Matching a required band gap across crystals that contain magnesium

Using PBE in GPAW 26.7.0, we calculated the band gap for one candidate at a time in order to find which of 9 crystals that contain magnesium reaches 3.0 eV within 0.1 eV.

Earlier calculations provide the formation energy of each candidate. These are collected in the following table.

```
candidate    structure  formation energy (eV/atom)
MgZnH3F             Cm                       -0.69
MgPd3       Cu3Au type                       -0.47
Mg3Ag             Immm                       -0.11
Ba2MgF6          P-3m1                       -3.59
Mg6Te5S             Cm                       -0.95
MgHgO2            P3m1                       -1.36
Mg2Co3HgO6        P3m1                       -1.21
MgZn2         P6_3/mmc                       -0.13
Mg2Zn3CdO6          Cm                       -1.73
```

In previous work on crystals that contain magnesium, crystals with a higher formation energy were found for the most part to have a smaller band gap. This observation informed the order in which candidates were examined.

The search started with MgZn2, yielding 0.0 eV.

Since the value was too low, Mg2Zn3CdO6 was calculated next, its formation energy of -1.73 eV/atom being lower. The result was 1.1 eV.

With the result below the target, the search moved to Ba2MgF6, whose formation energy is lower at -3.59 eV/atom, and obtained 5.2 eV.

The search was therefore concluded without a match. The results, taken together with the guiding rule, place the formation energy of the sought crystal between -3.59 eV/atom and -1.73 eV/atom, whereas no remaining candidate lies in that interval. Of the crystals examined, Mg2Zn3CdO6 came nearest, with 1.1 eV.